Setting the mean nearest-neighbour distance of NbVO4 (I-4m2) by strain along [100] under uniaxial stress

Target: a mean nearest-neighbour distance of 1.9755 Å for NbVO4 (I-4m2), within 0.0008 Å. Setting: strain along [100] under uniaxial stress. Method: r2SCAN+rVV10 in VASP 6.6.1. The available settings are limited to -2.25, -1.5, -0.75 and 0 %.

First up is 0 %, giving 1.9867 Å. The current value is too high. It is known that stretching a crystal usually moves its atoms apart, so -1.5 % is the sensible next setting. It gives 1.9758 Å. That is within tolerance of the target, so the search stops here after two runs.